The pressure is varied until the lattice parameter b of FeCoNi6B4 (Amm2) comes to 6.9529 Å, within 0.0040 Å. The runs use PBEsol in VASP. The available settings are 0, 4, 8 and 12 GPa, and no others can be run.

The first run, at 0 GPa, gives 6.9851 Å. So far the result is too high. It is known that pressure usually shortens the lattice parameters. This points to 4 GPa as the next setting, which gives 6.9547 Å. This result is close enough to the target, so no further run is needed.